Searching crystals that contain platinum for a target maximum atomic spin moment

The search covers 11 crystals that contain platinum. The goal is a maximum atomic spin moment of 1.986 μB, within 0.090 μB. One by one, candidates get an SCAN calculation in VASP.

Past calculations have worked out the density of states near the Fermi level for each of these crystals. The table below collects them.

```
candidate           DOS within 0.2 eV of the Fermi level (states/eV per atom)
FeCo2Pt (C2/m)                                                            0.7
CoPt (R-3m)                                                               0.8
NiPt (P4/mmm)                                                             0.9
CoPt (CsCl type)                                                          0.7
VPt3 (Cu3Au type)                                                         0.8
FePt (P4/mmm)                                                             0.6
V2NiPtSi2 (R3m)                                                           0.5
Ni3Pt (Cu3Au type)                                                        1.2
Fe2CoNi4Pt (Pmmm)                                                         0.4
CoNi6Pt (R-3m)                                                            0.9
FePt3 (Cu3Au type)                                                        0.8
```

A rule of thumb guides the next pick. In earlier results for crystals that contain platinum, those with a higher density of states near the Fermi level mostly have a smaller maximum atomic spin moment.

For CoPt (CsCl type), the first candidate, the maximum atomic spin moment is 2.194 μB. To bring the value down, we need a higher density of states near the Fermi level. CoPt (R-3m) has 0.8 states/eV per atom and gives 2.027 μB. That is close enough to 1.986 μB. The search among the crystals ends here.